Screening crystals of space group P6_3/mmc by density

Among 15 crystals of space group P6_3/mmc, I search for a density of 9.417 g/cm³ within 0.500 g/cm³, using PBE in Quantum ESPRESSO for one candidate after another. I already have the mean atomic mass for every candidate, as listed here.

| candidate | mean atomic mass (u) |
|---|---|
| BaTiS3 | 56 |
| CsMgBr3 | 79 |
| Pt2Si | 139 |
| Nb4AlC3 | 54 |
| PdSb | 114 |
| ZrAl2 | 48 |
| CaClF | 32 |
| V4AlC3 | 33 |
| NbMoN2 | 54 |
| InAg2 | 110 |
| MgAu3 | 154 |
| NaS | 28 |
| NbCo2 | 70 |
| Sn | 119 |
| V4InC3 | 44 |

My choice was guided by earlier results for crystals of space group P6_3/mmc. In these, a higher mean atomic mass mostly comes with a higher density.

My first calculation is for V4AlC3 and gives 5.280 g/cm³.

To bring the value up, I pick NbCo2, with a higher mean atomic mass (70 u), and get 9.139 g/cm³.

This crystal meets the target of 9.417 g/cm³, which ends the search.